The goal is a minimum direct gap of 0.7 eV, within 0.1 eV. The candidates are 12 crystals that contain gallium. We calculate them one after the other with LAK, using VASP 6.6.1. We did not relax the structures with the same method. The relaxation was done before, with PBEsol. Below is the mean atomic mass of each candidate. These values are already known.

| candidate | mean atomic mass (u) |
|---|---|
| AlGa3Cu4O8 (P-3m1) | 38.65 |
| MnGa2O4 (spinel) | 36.91 |
| GaSb2N3 (Cm) | 59.21 |
| GaAlP2 (P3m1) | 39.66 |
| ScGaO3 (R3) | 32.54 |
| Ba3GaN3 (P6_3/m) | 74.82 |
| ScGaInN3 (Cm) | 45.25 |
| GaIn2As3 (Cm) | 87.35 |
| Y7GaN8 (P-6m2) | 50.26 |
| ScAl2GaN4 (P-42m) | 28.08 |
| Y6ScGaN8 (P2/m) | 47.51 |
| InGaZnO4 (R3m) | 44.85 |

For crystals that contain gallium, earlier results show that a higher mean atomic mass mostly goes with a smaller minimum direct gap. We use this to pick the next candidate.

1. For GaAlP2, the first candidate, the minimum direct gap is 2.6 eV.
2. The result is too high. Next comes a crystal with a higher mean atomic mass. We take Ba3GaN3 (74.82 u) and get 0.8 eV.

This is the crystal we were looking for.